At which biaxial strain in the (010) plane does the minimum direct gap of ZrHfO4 (Pc) reach 6.261 eV, within 0.020 eV? Calculations with HSE06@PBE in GPAW answer this. Relaxation of the structures was done separately, with PBE. Calculations are available only at 0, +0.75, +1.5 and +2.25 %.

A first run at +1.5 % yields 6.048 eV.

A second run is needed to find the direction, as the value is too low. At +0.75 % it gives 6.146 eV.

Through the last two results, a straight line meets the target at about -0.13 %, so the next run is at 0 %. It gives 6.247 eV.

This meets the target of 6.261 eV within the tolerance after three runs.